I looked for the shear strain between [11-20] and [1-100] that gives GaAlN2 (P3m1) a minimum direct gap of 2.966 eV, allowing 0.020 eV either way. The calculations use LDA in SIESTA 5.4.2. The available runs cover 0, +2.25, +4.5 and +6.75 % and nothing in between.

At +6.75 % the result is 2.924 eV. My first run used a setting at one end of the available range, and the value came out too low. That left only the settings on one side. I ran +4.5 % next, and it gave 3.032 eV. The search ends without a match. The target, 2.966 eV, falls between the results for the neighbouring settings +4.5 % and +6.75 %, and neither of them is close enough. I list +6.75 % as the nearest, with 2.924 eV. Interpolating linearly between the two, I would expect the target at about +5.9 %.